Search for the thickness of a film with (100) faces that brings the work function of CaMnSn (P4/nmm) to 3.48 eV, within 0.01 eV. The values are calculated with PBEsol in Quantum ESPRESSO. Runs can be made only at 4.4, 6.7, 8.9 and 11.1 Å. Settings in between cannot be run.

At 11.1 Å, the first run gives 3.51 eV. The first run used a setting at one end of the range. Its result was too high. Only settings on one side remain. The next run uses 6.7 Å and gives 3.42 eV. The results at 6.7 Å and 11.1 Å bracket the target. So 8.9 Å is next. Result: 3.48 eV. That meets the tolerance, and the search stops after three runs.